Which of these 14 crystals that contain cobalt comes to a density of 9.6 g/cm³, within 0.3 g/cm³? Each is calculated in turn with PBEsol using GPAW.

The table below gives the known mean atomic mass of every candidate.

```
candidate      structure  mean atomic mass (u)
Co2NCl             P-4m2                 41.83
MgCo2O3             P3m1                 31.69
CoPtIr2Si4            Pm                 93.85
Co2WSi           Heusler                 82.45
TaCo2Cu           P4/mmm                 90.59
ZrCoSiGe              Pm                 62.72
NbCo2        cubic Laves                 70.26
Fe2Co3Pt3           P4mm                109.22
HfCo           CsCl type                118.71
In2CoAu4Sn          Pmm2                149.40
Zr4Co4Sb3As        P-43m                 86.74
MgCo2O4           spinel                 29.45
MnAl4Co2Ni          Cmmm                 42.43
Al3Co         Cu3Au type                 34.97
```

Within crystals that contain cobalt, earlier results link a higher mean atomic mass to a higher density in most cases. This points the search to the next candidate. We begin with In2CoAu4Sn. Its density comes out as 13.0 g/cm³. Too high. The next candidate should have a lower mean atomic mass, so we take HfCo (118.71 u). Its result is 12.9 g/cm³. To lower the result, we choose Co2WSi, whose mean atomic mass of 82.45 u is lower. The calculation gives 11.5 g/cm³. Based on a straight line through the last two values, the target lies at a mean atomic mass of approximately 33.24 u. The closest candidate not yet calculated is MgCo2O3, at 31.69 u, and its result is 4.7 g/cm³. The last two results, joined by a straight line, reach the target at a mean atomic mass of about 68.27 u. Next comes NbCo2, the closest left at 70.26 u, which gives 9.5 g/cm³. That settles the search: this crystal is the one wanted.